## Dependence of the uniaxial stress of TaNbO5 (Pmc2_1) on the strain along [010] under uniaxial stress

At which strain along [010] under uniaxial stress does the uniaxial stress of TaNbO5 (Pmc2_1) come to 0.304 GPa, within 0.040 GPa? I answered this with calculations using PET-OMAD-S in UPET 0.3.1. Only -1.5, -0.75, +0.75 and +1.5 % can be used as settings.

Starting at -1.5 %, I obtain -0.353 GPa. The value so far is too low. Since more stretching needs more tensile stress, I moved to +0.75 %, which gave 0.198 GPa. A linear estimate from the last two points gives about +1.18 %, so I chose the nearest available setting, +1.5 %. This yields 0.382 GPa. Since the target of 0.304 GPa lies between the results of the adjacent settings +0.75 % and +1.5 %, and neither is within the tolerance, the search stops here without a match. I take +1.5 % as the closest setting (0.382 GPa). A linear estimate puts the target at about +1.18 %.